We determine the pressure at which the maximum zone-centre phonon frequency without LO shift of Fe3Pt (Cu3Au type) reaches 217 cm⁻¹ within 2 cm⁻¹, using MACE-MPA-0 calculations in MACE. Within this study, simulations are restricted to 0, 3, 6, 9 and 12 GPa.

Initially, at 9 GPa, the value is 235 cm⁻¹. This is too high, and one run does not indicate the direction, so a second run at 6 GPa follows. It gives 227 cm⁻¹. Linear estimation from the last two points suggests about 2.2 GPa, so 3 GPa is run next, yielding 218 cm⁻¹. The result agrees with the target of 217 cm⁻¹ within the tolerance, and the search is complete.